The goal is a mean nearest-neighbour distance of 2.485 Å for Fe4CoNiPt2 (Amm2), within 0.002 Å. We change the shear strain between [001] and [010] and calculate the mean nearest-neighbour distance with PBEsol, using VASP 6.6.1. You can run the calculation at 0, +1.8, +3.6 and +5.4 %, but at no other setting.

First we calculate at +1.8 %. This gives 2.498 Å. The value is too high. We do not yet know the direction. A second run at 0 % gives 2.508 Å. A straight line through the last two runs reaches the target at about +4.1 %. The nearest available setting is +3.6 %. It gives 2.486 Å. That meets the target of 2.485 Å. No more runs are needed.

The table below lists all runs in the order in which they were made.

| strain (%) | mean nearest-neighbour distance (Å) |
|---|---|
| 1.8 | 2.498 |
| 0 | 2.508 |
| 3.6 | 2.486 |